The band gap of crystals that contain gallium and the search for a target value

Among 11 crystals that contain gallium, we looked for a band gap of 3.355 eV, within 0.100 eV. The band gap was computed with PBE in VASP for one candidate at a time. The candidates and their formation energy, taken from earlier calculations, are given below.

| candidate | structure | formation energy (eV/atom) |
|---|---|---|
| Ga3Ge2BiS8 | C222 | -0.26 |
| AlGa2InSb4 | P-4m2 | -0.14 |
| GaAgSeS | Pc | -0.47 |
| GaFe3 | P6_3/mmc | -0.12 |
| ScAlGaBiO6 | R3 | -2.31 |
| LaGaO3 | R-3c | -2.68 |
| YAlGa3In3N8 | Pm | -0.41 |
| GaPt12GeSn2 | I4/mmm | -0.36 |
| Ga3InN4 | C2/m | 0.13 |
| Ga2InN3 | I4/mmm | 0.18 |
| ScAl5Ga2N8 | P-42m | -1.15 |

The choice of candidates followed a trend from earlier results for crystals that contain gallium. In these, the band gap mostly falls as the formation energy rises.

We began with YAlGa3In3N8, which gives 0.625 eV. The value is too low. The next candidate, ScAlGaBiO6, has a lower formation energy of -2.31 eV/atom and gives 3.067 eV. A straight line through the last two results points to a formation energy near -2.53 eV/atom. The nearest candidate left is LaGaO3 (-2.68 eV/atom), and it gives 3.327 eV. This crystal meets the target of 3.355 eV, and the search ends.